### Tuning the density of SrTi2SnO6 (P4/mmm) by pressure

The aim is to find the pressure at which SrTi2SnO6 (P4/mmm) has a density of 5.633 g/cm³, to within 0.010 g/cm³. Calculations were carried out with PBEsol in VASP 6.6.1. The setting may take the values 0, 2, 4 and 8 GPa and no others.

The search begins at 0 GPa, where the result is 5.574 g/cm³. So far the value is too low. It is known that pressure raises the density. The search therefore continues with 4 GPa, and the result is 5.689 g/cm³. From a linear estimate based on the last two runs, about 2.1 GPa is expected to give the target. The calculation is therefore run at 2 GPa and returns 5.633 g/cm³. The tolerance is satisfied with this run, which concludes the search after three runs.